# Setting the mean nearest-neighbour distance of MgAg (CsCl type) through control of pressure

Calculations with r2SCAN+rVV10 in VASP 6.6.1 serve to establish the pressure at which MgAg (CsCl type) attains a mean nearest-neighbour distance of 2.8225 Å, within 0.0040 Å. The available runs are restricted to the settings 0, 2, 4, 6 and 8 GPa.

A first calculation at 4 GPa gives 2.7992 Å.

The last value was too low. Because pressure usually brings the atoms closer together, the search continued at 2 GPa, where the value is 2.8204 Å. This lies within the tolerance, and the search is complete after two runs.